At which pressure does the mean nearest-neighbour distance of ZnS (zinc blende) reach 2.294 Å, within 0.002 Å? We answer this with Stillinger-Weber calculations in LAMMPS. Only the settings 0, 3, 6 and 9 GPa are available for runs.

The first run, at 0 GPa, gives 2.341 Å.

So far the result is too high. We know that pressure usually brings the atoms closer together. This points to 3 GPa as the next setting, which gives 2.317 Å.

From the last two runs, a linear estimate gives roughly 5.9 GPa. The nearest setting is 6 GPa, with a result of 2.301 Å.

The step helped but was too small. At 9 GPa the result is 2.289 Å.

Both neighbouring settings, 6 GPa and 9 GPa, miss the tolerance, although the target of 2.294 Å lies between their results. The search therefore reports 9 GPa as the closest, with 2.289 Å. Interpolating linearly between the two results gives an estimate of about 7.8 GPa.